## Controlling the band gap of Si3Ge3N8 (Cc) by share of Ge replaced by Sn

The question is at which share of Ge replaced by Sn the band gap of Si3Ge3N8 (Cc) reaches 3.9 eV, within 0.2 eV. Calculations with G0W0@PBEsol in VASP answer it. Before these calculations, the geometries were relaxed with r2SCAN. Calculations are available only at 0, 33.3, 66.7, 83.3 and 100 %, so the answer must be chosen from these settings.

A first calculation at 100 % yields 2.6 eV. The value from the first run, made at a limiting setting, falls below the target. The search therefore continues on the only side left, where 83.3 % gives 3.0 eV. A straight line through the last two runs reaches the target near 46 %. The nearest available setting, 33.3 %, gives 4.3 eV. The next run is placed at 66.7 %, between 33.3 % and 83.3 %, whose results lie on either side of the target. It gives 3.3 eV. The target of 3.9 eV falls between the results for the neighbouring settings 33.3 % and 66.7 %, yet both miss it by more than the tolerance. The nearest result is 4.3 eV for 33.3 %. Linear interpolation places the target at about 47 %.